**Tuning the density of BN (P6_3/mmc) by share of N replaced by P**

For BN (P6_3/mmc), we need the share of N replaced by P at which its density comes to 1.97 g/cm³ within 0.02 g/cm³. We find it with r2SCAN+rVV10 runs in the unnamed code. Runs can only be done at 0, 33.3, 66.7, 83.3 and 100 %.

First, at 83.3 %: 2.02 g/cm³. This lies above the target. A second run at 100 % sets the direction and gives 1.97 g/cm³. Since this falls within the tolerance, no further run is needed.